Which of 11 crystals that contain lead has a maximum zone-centre phonon frequency without LO shift of 492.3 cm⁻¹, within 10.0 cm⁻¹? Maximum zone-centre phonon frequency without LO shift is calculated one candidate at a time with PET-MAD-S 1.6 in UPET.

Mean nearest-neighbour distance for each candidate, from earlier calculations:

\begin{tabular}{lr}
\hline
candidate & mean nearest-neighbour distance (Å) \\
\hline
CaPb2Sb2 (P-3m1) & 3.1961 \\
Sn2Pb2SeS3 (R3m) & 2.9595 \\
Pb4Bi2PN (Amm2) & 2.8139 \\
Pb5C3 (Pmm2) & 2.4286 \\
CuWPb2Se6 (I4/m) & 2.6085 \\
SiGePb2 (C222) & 2.9045 \\
GaPb4 (I4/mmm) & 3.3220 \\
InPbI3 (Cmcm) & 3.2645 \\
SiGe3Pb2 (P3m1) & 2.5993 \\
Pt4Pb7Sb (R3) & 2.7428 \\
Si3Pb3Sb8 (Pm) & 2.7153 \\
\hline
\end{tabular}

Earlier results for crystals that contain lead show that those with a larger mean nearest-neighbour distance mostly have a lower maximum zone-centre phonon frequency without LO shift. This guides the choice.

1. Beginning with CaPb2Sb2, the result is 119.5 cm⁻¹.
2. The value lies below the target, and a candidate with a smaller mean nearest-neighbour distance is taken: Pb5C3 (2.4286 Å), which gives 488.2 cm⁻¹.

This crystal lies within tolerance of the target, and the search is complete.